**Na2HCl (R-3m): strain normal to the plane against biaxial strain in the (10-10) plane**

Target: strain normal to the plane of Na2HCl (R-3m) equal to −0.598 % ± 0.070 %, varying the biaxial strain in the (10-10) plane. Method: PBEsol, run in GPAW. Calculations are available only at the following settings: -1, -0.5, +0.5 and +1 %.

The search begins at +1 %, where the value obtained is −0.737 %. The setting +0.5 % is chosen next, since the value so far is too low and a crystal that is stretched in a plane usually gets thinner across it. The calculation at +0.5 % gives −0.375 %. The search ends without a setting within the tolerance. The neighbouring settings +0.5 % and +1 % give results on either side of −0.598 %. The nearest result is that of +1 %, −0.737 %. A straight line between the two results gives the target at approximately +0.81 %.